This record asks which of 12 crystals that contain strontium has a bulk modulus of 133.2 GPa, to within 5.0 GPa. The bulk modulus is calculated for one candidate at a time with MACE-MPA-0 in MACE 0.3.16.

For each candidate, the formation energy is already known from earlier calculations and is given here.

| candidate | structure | formation energy (eV/atom) |
|---|---|---|
| SrSc2PbO6 | P4/mmm | -2.5319 |
| SrCdSn2O6 | R3 | -1.9812 |
| SrCuO2 | P4/mmm | -1.8537 |
| Sr2Hf3PbO9 | P4/mmm | -3.2515 |
| Ba2SrZr3O9 | P4/mmm | -3.3711 |
| SrSc2ZrO6 | P2_1/c | -3.3283 |
| BaSr2Ca3Hg4 | Pm | -0.4432 |
| BaSr2Ta3O9 | Cmmm | -3.0080 |
| BaSrH4 | P4/mmm | -0.5528 |
| Sr3HfSnO7 | I4mm | -2.9356 |
| BaSrO4 | I422 | -1.8574 |
| SrCaZr2Nb4O16 | C2 | -3.0365 |

The choice was guided by earlier results for crystals that contain strontium: where the formation energy is higher, the bulk modulus is mostly lower.

1. The search begins with Sr2Hf3PbO9, whose bulk modulus comes out at 166.7 GPa.
2. To bring the value down, a candidate with a higher formation energy is needed. SrSc2PbO6, whose formation energy is -2.5319 eV/atom, gives 124.6 GPa.
3. Taking the last two results as points on a straight line places the target at a formation energy near -2.6789 eV/atom. With -2.9356 eV/atom, Sr3HfSnO7 is the nearest remaining candidate. It gives 130.4 GPa.

The search ends with this crystal, whose result is within the tolerance.